**Reaching a wanted lattice parameter c in SrIBr (P4/nmm) by adjusting the pressure**

For SrIBr (P4/nmm), we look for the pressure that brings the lattice parameter c to 7.6532 Å, allowing a deviation of 0.0070 Å, and we do so by running PBE calculations in GPAW. We should keep in mind that runs are possible only at 0, 0.5, 1 and 1.5 GPa.

We begin at 0 GPa, where the calculation yields 7.7471 Å.
We know that pressure usually shortens the lattice parameters. With the current value too high, this points us toward 1 GPa, and the run there gives 7.6485 Å.
Since this is within the tolerance of the target, the search ends at this point.